We are looking for a crystal among 12 crystals that contain arsenic whose band gap is 1.0 eV to within 0.1 eV. The band gap is calculated for one candidate after another, using PBE0 in VASP. Keep in mind that a different method, PBE, was used to relax the crystal structures before these calculations were done. We do not need to calculate the mean atomic mass, because it is already known for all candidates, and the table lists it.

| candidate | mean atomic mass (u) |
|---|---|
| In4As3P (P-43m) | 89.4 |
| Al5GaAs6 (Pmm2) | 54.5 |
| In6SbAs2P3 (P3m1) | 87.8 |
| In5AsP4 (Imm2) | 77.3 |
| Al2SbAs (P3m1) | 62.7 |
| In6Sb3As2P (P31m) | 102.9 |
| GaAs (zinc blende) | 72.3 |
| Al2In2Sb2AsP (Pm) | 79.1 |
| In4AsP3 (Pm) | 78.4 |
| NbSb2AsO10 (Amm2) | 40.8 |
| Al2Ga3As5 (I-4m2) | 63.8 |
| BaGa2As2 (P2_1/c) | 85.3 |

For crystals that contain arsenic, earlier results show that the mean atomic mass and the band gap mostly move in opposite directions, so that a higher mean atomic mass goes with a smaller band gap. We used this trend to pick the next candidate. First we calculate Al5GaAs6, which gives 2.8 eV. We need to bring the value down, so the next crystal should have a higher mean atomic mass. We pick In4As3P (89.4 u) and get 1.0 eV. This crystal is therefore the one we set out to find, with 1.0 eV as the target, and no further candidates needed checking.